## Search of crystals that contain germanium for a wanted elastic constant C11

Among 11 crystals that contain germanium, one with an elastic constant C11 of 330.0 GPa, within 10.0 GPa, was to be found. Candidates were calculated one at a time with SevenNet-l3i5+D3(BJ) in SevenNet 0.13.0. Listed below is the volume per atom of each candidate, taken from earlier calculations.

| candidate | volume per atom (Å³) |
|---|---|
| Zr2NiPtGe2 (P-4m2) | 18.09 |
| Zn2GeSnO6 (R3) | 10.65 |
| ZrHfGe2O8 (I-4) | 10.54 |
| CdGeCl6 (R3) | 25.11 |
| GeCO4 (F-43m) | 15.16 |
| ZnGeN2 (R3m) | 11.65 |
| ZrHfSiGeO8 (I-4m2) | 11.42 |
| Mg2GeO4 (P-3m1) | 11.07 |
| SiGeS4 (P-4m2) | 21.55 |
| CeCuGeH (P-3m1) | 15.37 |
| Cs2GeI3Cl3 (R3m) | 36.43 |

Among crystals that contain germanium, earlier results indicate that the elastic constant C11 is mostly lower where the volume per atom is larger. This served as a guide in the search. A value of 382.2 GPa was obtained for ZrHfGe2O8, the first candidate. To bring the result down, GeCO4 was taken next, as its volume per atom of 15.16 Å³ is larger. It gave 179.4 GPa. From a straight line through the last two results, a volume per atom of about 11.73 Å³ would be needed. ZnGeN2, with 11.65 Å³, is the closest of those left and gave 291.3 GPa. Too low, so the search moved to a smaller volume per atom, choosing Mg2GeO4 at 11.07 Å³. It gave 176.2 GPa. Against the rule of thumb, Mg2GeO4 took the result further from the target. Evidently the volume per atom is not the only thing that matters, and the search went on. To bring the result up, Zn2GeSnO6 was taken next, as its volume per atom of 10.65 Å³ is smaller. It gave 329.3 GPa. This agrees with the target of 330.0 GPa within the tolerance, and the search was concluded with this crystal. In total, five runs were made.